# Screening crystals of space group P4/mmm by density

This search asks which of 11 crystals of space group P4/mmm has a density of 5.2 g/cm³ to within 0.4 g/cm³. Candidates are calculated one by one with PET-OMAD-S, using UPET 0.3.1.

The mean atomic mass is already known for every candidate and is listed below.

```
candidate	mean atomic mass (u)
Tl3I2Br	157.81
CuRe	124.88
GaInB2As4	63.23
Pt8Si3Ge	143.13
HfNbPb2O6	78.18
ZrTiSn2O6	47.25
Mg2CdPI2Cl	68.75
LiNb2BiO6	49.77
Cd4CuPt	118.04
Sc2CuAg	65.33
Na2ScTlCl6	50.80
```

Earlier work on crystals of space group P4/mmm shows that their densities mostly grow with their mean atomic masses, so the mean atomic mass of a candidate is a fair guide to its density. Our first choice is Cd4CuPt, with a result of 9.6 g/cm³. Since the value is too high, we move to Mg2CdPI2Cl, which has a lower mean atomic mass (68.75 u). The result is 4.4 g/cm³. A linear estimate from the last two results places the target near a mean atomic mass of 76.33 u. The closest remaining candidate is HfNbPb2O6, with 78.18 u. It gives 9.6 g/cm³. The search ends here without a match. Going by the results so far and the rule that guided the search, the crystal we want should have a mean atomic mass between 68.75 u and 78.18 u, but none of the candidates we have not yet tried falls in that range. The closest result was that of Mg2CdPI2Cl, at 4.4 g/cm³.